There are 13 crystals of space group Cmcm to choose from. The aim is a volume per atom of 30.02 Å³, within 1.00 Å³. Candidates are calculated one after the other with PET-MAD-S 1.6 in UPET.

The following table gives one known value per candidate, the mean atomic mass.

| candidate | mean atomic mass (u) |
|---|---|
| BaSi6 | 44 |
| K4SbP2 | 49 |
| SrSi6 | 37 |
| NaBF4 | 18 |
| InPb2N | 136 |
| CsPbI3 | 144 |
| RbPbI3 | 135 |
| CsCuCl2 | 67 |
| Li2Mg | 13 |
| Li2InPb | 84 |
| Hf3N2O3 | 76 |
| CaBi2 | 153 |
| V3GeN | 48 |

Earlier results for crystals of space group Cmcm help here. In them, mean atomic mass and volume per atom mostly increase together. The choice of candidate follows from this.

We start with BaSi6. The calculation gives 19.98 Å³. The result is too low. The search moves to a higher mean atomic mass. The next candidate is Li2InPb, at 84 u. It yields 21.01 Å³. The value lies below the target. So the next candidate should have a higher mean atomic mass. We take RbPbI3, whose mean atomic mass is 135 u. The result is 44.39 Å³. The search ends here without a match. The results so far, together with the rule that guided the search, place the wanted mean atomic mass between 84 u and 135 u. None of the untried candidates has a mean atomic mass in that range. The closest result was that of Li2InPb, at 21.01 Å³.